Our question: at what biaxial strain in the (110) plane does the volume per atom of LaInAg2 (Heusler) reach 22.2 Å³, within 0.1 Å³? We answer it with vdW-DF-C09 calculations in SIESTA. Runs are possible at -1.5, 0, +1.5 and +3 %, and at no other setting.

We start at 0 %. The result is 22.6 Å³. So far the value is too high. Since stretching a crystal usually gives it more volume, the search moves to -1.5 %. That run gives 22.2 Å³. The result lies within the tolerance. The search is over after two runs.